We want the biaxial strain in the (010) plane that brings the in-plane stress of Pb2TeSe (Pm) to 1.70 GPa, with a tolerance of 0.20 GPa. To find it, we run calculations with r2SCAN in VASP at several settings. For this exercise, a calculation can be done at -3, -1.5, +1.5 and +3 %, but not in between or beyond these values.

We start at -1.5 %. The result is -1.23 GPa.

So far the result is too low. Here it helps that more stretching needs more tensile stress. Following that, we move to +3 %, which gives 1.56 GPa.

That is close enough to the target of 1.70 GPa, and we can stop.